The goal is the volume per atom that brings the pressure of SrB (rock salt) to 0.9 GPa, with a tolerance of 0.2 GPa. The runs use r2SCAN in the unnamed code. Our setup supports runs at 25.716, 26.252, 27.323, 27.859 and 28.662 Å³ only.

The search begins at 27.859 Å³, with a result of −1.4 GPa.

Because a smaller volume means a higher pressure, a result that is too low points to 26.252 Å³ as the next setting. That run gives 0.8 GPa. The target of 0.9 GPa is met within the tolerance, so no further run is needed.